We want to find the pressure at which MgH2O2 (P-3m1) has a density of 2.63 g/cm³, give or take 0.01 g/cm³. The runs use r2SCAN+D3(BJ) in VASP. We can run the calculation at 0, 1.5, 3 and 6 GPa, and at no other setting.

Our starting point is 0 GPa, which gives 2.51 g/cm³. The result so far is too low, and pressure raises the density. On that basis the search continues with 1.5 GPa, which returns 2.57 g/cm³. Drawing a straight line through the last two results, we expect the target at about 3.0 GPa. The nearest setting we can use is 3 GPa, and it gives 2.63 g/cm³. With this result inside the tolerance, the search is complete. It took three runs in total.